To identify a crystal with a maximum zone-centre phonon frequency without LO shift of 125.52 cm⁻¹ (tolerance 20.00 cm⁻¹) among 11 crystals that contain tantalum, PET-OMAD-S calculations were run in UPET 0.3.1 for one candidate at a time.

The mean atomic mass was already known for every candidate and is listed below.

| candidate | mean atomic mass (u) |
|---|---|
| HfTaC2 (Cm) | 95.9 |
| Ba2TaInO6 (P4/mmm) | 66.6 |
| TaB (Cmcm) | 95.9 |
| TaCo3 (Cu3Au type) | 89.4 |
| TaBeSi (P6_3/mmc) | 72.7 |
| TaNbC2 (Pm) | 74.5 |
| TaW2 (Fmmm) | 182.9 |
| ZrTa2 (Fmmm) | 151.0 |
| Ta2V2SiC3 (R3m) | 66.0 |
| Ta2Nb3P5 (R-3m) | 79.5 |
| HfTa4C5 (C2/m) | 96.2 |

Among crystals that contain tantalum, earlier results showed that the maximum zone-centre phonon frequency without LO shift was mostly lower where the mean atomic mass was higher, and candidates were chosen accordingly.

The search began with Ba2TaInO6, which gave 739.90 cm⁻¹. The result was too high, so a crystal with a higher mean atomic mass was chosen next: ZrTa2, with a mean atomic mass of 151.0 u. It gave 135.33 cm⁻¹. This matched the target of 125.52 cm⁻¹ within the tolerance, so this crystal was the one being looked for.